This section determines the biaxial strain in the (110) plane for which the in-plane stress of Zr2HfNbO8 (P-4m2) is 8.3 GPa within 1.0 GPa. All runs use PET-OMat-S in UPET. Runs are available at -3, -1.5, +1.5 and +3 % and at no intermediate or further settings.

The first run, at −3 %, gives −12.9 GPa.

Because more stretching needs more tensile stress, a value that is too low indicates which side to search. The next setting was +1.5 %, and the result was 4.8 GPa.

A linear estimate from the last two results gives about +2.4 %. The closest setting that can be used is +3 %, and it gives 8.6 GPa.

Since this is close enough to 8.3 GPa, the search is complete.